Selecting from point defects in crystals that contain aluminium by maximum gap near the Fermi level

The aim is to find which of 14 point defects in crystals that contain aluminium has a maximum gap near the Fermi level of 0.873 eV, to within 0.100 eV. The maximum gap near the Fermi level is calculated for one candidate at a time with r2SCAN in VASP. Previously calculated values of the distance to the site's neighbours are as follows for each candidate.

```
candidate  crystal structure                      defect  mean distance to neighbours (Å)
AlGaSbAs                 R3m  Se-doped, cell of 28 atoms                            2.564
Al2B3N5                   Cm                       20% C                            1.563
AlGa3O6                   R3  Hg-doped, cell of 40 atoms                            2.243
ScAl2BiO6                 R3  Sn-doped, cell of 40 atoms                            2.269
CaTaAlO5                C2/c  Hg-doped, cell of 32 atoms                            2.140
ZnAl2O4               spinel  Sn-doped, cell of 28 atoms                            2.154
Al5GaAs6                P3m1                       5% Si                            2.415
Al3InB2N6                 P1                     16.7% O                            1.637
AlGaO3                   R3c                    12.5% Si                            1.825
AlInO3                   R3m                      25% Ge                            1.961
Al3AsP2                 Imm2                     11.1% S                            2.456
Al2CdSO3                R-3m  Ag-doped, cell of 28 atoms                            2.225
MgAlInO4                Imma  Ge-doped, cell of 28 atoms                            1.940
Y2Sc2AlN5                 Cm                      25% Pb                            2.536
```

In earlier results for point defects in crystals that contain aluminium, those with a larger distance to the site's neighbours have mostly had a smaller maximum gap near the Fermi level. This trend, which holds for point defects in crystals that contain aluminium, is used to guide the choice.

Starting with Al3AsP2 with 11.1% S, the result is 1.764 eV. Too high, so Se-doped AlGaSbAs is chosen next for its larger distance to the site's neighbours of 2.564 Å. Its result is 0.932 eV. This is the crystal that matches 0.873 eV, so the search finishes here.